Runs with PBE in CP2K are used to determine the pressure at which KNi2Se2 (I4/mmm) has a density of 5.039 g/cm³, within 0.030 g/cm³. Calculations are available only at 0, 1.5, 3 and 4.5 GPa.

The first run, at 3 GPa, gives 5.391 g/cm³. At this stage the result is too high. It is known that pressure raises the density, so the search moved to 0 GPa, which gave 5.032 g/cm³. This meets the target within the tolerance, so the search is complete after two runs.